The task is to find, among 10 crystals that contain hafnium, a crystal whose band gap lies within 0.2 eV of 3.2 eV. Candidates are calculated one after the other with PBE in GPAW. The crystal structures had been relaxed with PBEsol before these calculations. Each candidate's mean atomic mass is known beforehand and is shown in the following table.

```
candidate            mean atomic mass (u)
KLaHf2O6 (P4/mmm)                   63.10
HfRh3 (Cu3Au type)                 121.81
ZrHfSe4 (P4/mmm)                    97.60
Hf3VAlSi3 (Pm)                      87.21
HfO2 (P4_2/mnm)                     70.16
Sr2HfSnO6 (P4/mbm)                  56.84
HfMoO5 (C2)                         50.63
ZrHf2W3N6 (P-6)                     90.31
ZrHfGe2O8 (I-4m2)                   45.25
HfCo2 (cubic Laves)                 98.79
```

Since earlier results for crystals that contain hafnium show that those with a higher mean atomic mass mostly have a smaller band gap, the mean atomic mass of each candidate offered a guide to where its band gap would lie.

The first candidate is ZrHfSe4, and its band gap comes out as 0.0 eV. This is below the target, and Sr2HfSnO6 is chosen next for its lower mean atomic mass of 56.84 u. It yields 3.1 eV. This is the crystal sought, since its result meets the target of 3.2 eV.